Goal: find the pressure at which ZnSnO2 (Pm) has a mean nearest-neighbour distance of 2.0549 Å (±0.0020 Å). All runs used PBEsol in CP2K. Runs are only available at 0, 4, 8 and 16 GPa.

First run at 0 GPa, result 2.0637 Å. So far the result is too high. Because pressure usually brings the atoms closer together, the setting moves to 4 GPa, which gives 2.0549 Å. Close enough to 2.0549 Å, so that ends the search after two runs.